Finding the share of Zr replaced by Sc that gives ZrN (rock salt) a chosen mean nearest-neighbour distance

At what share of Zr replaced by Sc does the mean nearest-neighbour distance of ZrN (rock salt) come to 2.2558 Å, within 0.0020 Å? To answer this, we carried out PBE calculations with Quantum ESPRESSO. Only the settings 0, 25, 50, 75 and 100 % are accessible in these calculations.

At 50 %, the first calculation yields 2.2709 Å. Because the value is too high and one run gives no direction, we made a second run at 0 %. This yields 2.2972 Å. The linear estimate based on the last two runs is about 79 %. At 75 %, the nearest setting available, the result is 2.2637 Å. Fitting a straight line to the last two points gives an estimate of about 93 %. The next run is at the nearest available setting, 100 %, and gives 2.2552 Å. With 2.2552 Å at 100 %, the target is met, after four runs.